Among 16 films with (11-20) faces, I look for a surface energy of 1.08 J/m² within 0.04 J/m². Each candidate is calculated in turn with PBEsol in GPAW. Earlier calculations give the mean nearest-neighbour distance for each candidate, as summarised below.

```
candidate         crystal structure   film  mean nearest-neighbour distance (Å)
CdPbSeS(11-20)                  R3m  4.0 Å                                 2.57
CdTe(11-20)                wurtzite  6.9 Å                                 2.75
GaIn2As3(11-20)                P3m1  8.4 Å                                 2.53
MgCdTe2(11-20)                  R3m  9.2 Å                                 2.75
AlBSbAs(11-20)                  R3m  7.7 Å                                 2.19
Si3C(11-20)                    P3m1  5.0 Å                                 1.97
Al2BAs3(11-20)                 P3m1  9.5 Å                                 2.24
ZnCdO2(11-20)                   R3m  8.4 Å                                 1.97
Zn4Te2SeS(11-20)               P3m1  6.1 Å                                 2.41
Cs2GeCS(11-20)                P-6m2  3.6 Å                                 2.74
Cd2PI(11-20)                   P3m1  4.3 Å                                 2.53
Bi(11-20)                      R-3m  4.5 Å                                 3.02
Al2SbAs(11-20)                 P3m1  6.3 Å                                 2.50
Cs2NaBr3(11-20)               P-3m1  7.1 Å                                 3.21
HfSiC2(11-20)                   R3m  8.2 Å                                 1.93
YAl2Ge2(11-20)                P-3m1  6.4 Å                                 2.62
```

Among films with (11-20) faces, a larger mean nearest-neighbour distance has mostly gone with a lower surface energy in earlier results, and I rely on this to choose among the candidates.

1. For the first candidate, Al2BAs3(11-20), the calculation gives 0.60 J/m².
2. The result falls short of the target. I therefore choose HfSiC2(11-20), whose mean nearest-neighbour distance is smaller at 1.93 Å, and obtain 1.65 J/m².
3. The last two results, joined by a straight line, place the target at a mean nearest-neighbour distance of roughly 2.10 Å. I take AlBSbAs(11-20), whose mean nearest-neighbour distance of 2.19 Å is closest, and obtain 0.84 J/m².
4. The value lies below the target, so I select Si3C(11-20), with a smaller mean nearest-neighbour distance of 1.97 Å. I find 1.05 J/m².

This crystal is the one sought, as its value is close enough to 1.08 J/m² to meet the tolerance.